# Selecting among crystals of three elements by extinction coefficient at 193 nm

Using PBEsol in VASP, we calculate the extinction coefficient at 193 nm of 12 crystals of three elements one by one until a value of 1.007, within 0.050, is found.

Earlier calculations give the minimum direct gap for every candidate, as listed in the following table.

| candidate | minimum direct gap (eV) |
|---|---|
| CdCN2 (R-3m) | 2.37 |
| SiC2N4 (Pn-3m) | 4.23 |
| CaWS4 (I4_1/a) | 0.83 |
| Si2PN3 (P2_1) | 2.26 |
| CaAg2S2 (P-3m1) | 0.77 |
| Li3NbO4 (I-43m) | 3.95 |
| Ge4Te3Se (Pm) | 0.30 |
| Ge2PN3 (P2_1) | 1.34 |
| LaYO3 (cubic perovskite) | 2.04 |
| MgSiAs2 (I-42d) | 1.06 |
| CdSiAs2 (I-42d) | 0.58 |
| Mg2AsP7 (P1) | 0.47 |

Earlier results for crystals of three elements show that those with a larger minimum direct gap mostly have a lower extinction coefficient at 193 nm. This guides the choice of candidates.

The first candidate is MgSiAs2, with a calculated extinction coefficient at 193 nm of 2.524. This is above the target, so a crystal with a larger minimum direct gap is next: Li3NbO4, with 3.95 eV. It gives 1.020. With a result matching 1.007, this crystal is the one sought, identified after two runs.